Determination of the biaxial strain in the (0001) plane that yields a prescribed volume per atom in GaAlP2 (R3m)

At which biaxial strain in the (0001) plane does the volume per atom of GaAlP2 (R3m) come to 21.0 Å³, within 0.1 Å³? This is determined below with PET-OMAD-S in UPET. The settings considered here are restricted to 0, +1.2, +2.4 and +3.6 %.

An initial run is made at 0 % and results in 20.3 Å³.

It is known that stretching a crystal usually gives it more volume. With the current value too low, the calculation was therefore repeated at +2.4 %, which yielded 21.0 Å³. This lies within the tolerance, and the search was concluded after two runs.